The task is to find, among 13 crystals that contain yttrium, a crystal whose band gap is 2.361 eV within 0.100 eV. Each candidate is computed in turn with revPBE in GPAW 26.7.0. Before these calculations, all structures were relaxed with a different method, PBE.

The mean atomic mass of each candidate is already known and listed below.

| candidate | structure | mean atomic mass (u) |
|---|---|---|
| YNbO4 | P2_1 | 41.0 |
| La2Y2N3F3 | Pm | 55.5 |
| NaYS2 | R-3m | 44.0 |
| Y2CdSe4 | spinel | 86.6 |
| LaYCdO4 | I4mm | 57.7 |
| YSc2N3 | C2/m | 36.8 |
| LaYAl2O6 | R32 | 37.8 |
| KYPt2Bi2 | Pmm2 | 156.0 |
| YAlN2 | I4_1/amd | 36.0 |
| CaY2Se4 | spinel | 76.3 |
| Y3In2BN6 | P4mm | 49.3 |
| Y3AlGa3InN8 | Pm | 45.6 |
| YSb | rock salt | 105.3 |

Since earlier results for crystals that contain yttrium show that a higher mean atomic mass mostly comes with a smaller band gap, the mean atomic mass serves as a guide.

To start, we take YNbO4, which gives 2.888 eV. To bring the value down, La2Y2N3F3 is calculated (mean atomic mass 55.5 u, higher): 2.102 eV. From a linear estimate, the target corresponds to a mean atomic mass near 50.7 u. The closest remaining crystal is Y3In2BN6, at 49.3 u, and its result is 0.000 eV. Here the rule of thumb fails: Y3In2BN6 lies further from the target, so more than mean atomic mass matters. The search proceeds. To bring the value up, the next candidate has a lower mean atomic mass: NaYS2 (44.0 u). It returns 2.398 eV. With this crystal the search ends after four runs.